At which strain along [111] under uniaxial stress does WO3 (ReO3 type) reach a mean nearest-neighbour distance of 1.9006 Å, to within 0.0005 Å? This is settled by PET-MAD-S 1.6 calculations run in UPET. Available settings for the runs: -3, -1.5, 0, +1.5 and +3 %, and no others.

At −3 %, the first calculation returns 1.8932 Å.

Because stretching a crystal usually moves its atoms apart, a value that is too low means stepping toward 0 %. Result: 1.8978 Å.

Fitting a straight line to the last pair of runs points to about +1.8 %. At +1.5 %, the nearest setting on offer, the result is 1.9004 Å.

Close enough to 1.9006 Å. Done after three runs.

Runs so far, in chronological order:

| strain (%) | mean nearest-neighbour distance (Å) |
|---|---|
| −3 | 1.8932 |
| 0 | 1.8978 |
| 1.5 | 1.9004 |